The task here is to pick out, from 11 crystals that contain tin, one with a formation energy of −1.21 eV/atom to within 0.07 eV/atom. The formation energy is calculated one crystal after another, using PBEsol in Quantum ESPRESSO.

Here is the mean nearest-neighbour distance for each candidate, taken from earlier calculations.

| candidate | structure | mean nearest-neighbour distance (Å) |
|---|---|---|
| InAuSn | half-Heusler | 2.851 |
| Si2SnCO8 | Pmmm | 1.770 |
| Si6SnC | R3m | 2.157 |
| Si2SnO6 | C222 | 1.651 |
| Ag4Au4Sn | Imm2 | 2.870 |
| Rb2Sn2O3 | R-3m | 2.338 |
| CuAuSn | I4/mmm | 2.666 |
| ZnSnO3 | Pnma | 2.014 |
| Sn3N4 | P6_3 | 2.029 |
| In2GeSnO7 | Cm | 1.890 |
| SiGe2Sn | P3m1 | 2.473 |

Earlier results for crystals that contain tin show that those with a larger mean nearest-neighbour distance mostly have a higher formation energy as well. That guides which candidate to try.

Starting with ZnSnO3, the calculated formation energy is −1.57 eV/atom. That's too low, so next is a crystal with a larger mean nearest-neighbour distance: Si6SnC, at 2.157 Å. It gives 0.27 eV/atom. A straight line through the last two results puts the target at a mean nearest-neighbour distance of about 2.042 Å. Among the remaining candidates, Sn3N4 comes nearest, at 2.029 Å. It gives 0.19 eV/atom. Nothing found after three runs. The goal was −1.21 eV/atom, and the results point to a mean nearest-neighbour distance somewhere between 2.014 Å and 2.029 Å. No candidate left to try sits in that range. The nearest value came from ZnSnO3, with −1.57 eV/atom.